Among 10 crystals that contain hafnium, the task is to find a crystal whose density is 8.068 g/cm³ to within 0.200 g/cm³. The density is calculated with PBE, in VASP, candidate by candidate.

Each candidate's mean atomic mass is known in advance:

| candidate | mean atomic mass (u) |
|---|---|
| Hf2Nb3C2N3 (Imm2) | 70.17 |
| BaHfAl2O6 (P4/mmm) | 46.58 |
| Hf4As2BrClO4 (P1) | 86.93 |
| HfGeO4 (Pnc2) | 52.52 |
| HfTaO4 (P-4m2) | 70.57 |
| MgHfO3 (P4/mbm) | 50.16 |
| Hf3Ti (Imm2) | 145.83 |
| HfNiRuSi2 (I-4m2) | 78.88 |
| Zr2HfTiO8 (C222) | 44.73 |
| Hf3MoC2N2 (P4mm) | 85.43 |

Earlier results for crystals that contain hafnium show that those with a higher mean atomic mass mostly have a higher density, which guides the choice. Starting with Hf3Ti, the calculated density is 11.401 g/cm³. Too high, so the search moves to a lower mean atomic mass and takes Hf4As2BrClO4, with 86.93 u. The result is 8.758 g/cm³. A straight line through the last two results puts the target at a mean atomic mass of about 71.55 u. Of those left, HfTaO4 comes nearest (70.57 u) and gives 10.692 g/cm³. The rule of thumb fails for HfTaO4, whose result lies further from the target. The mean atomic mass is not the only factor. The search goes on. As the value is above the target, Zr2HfTiO8 is chosen next for its lower mean atomic mass of 44.73 u. It yields 5.402 g/cm³. By a linear estimate, the target corresponds to a mean atomic mass of about 57.75 u. Of the remaining candidates, HfGeO4 is closest at 52.52 u. Its result is 8.013 g/cm³. The search ends with this crystal, which meets the target after five runs.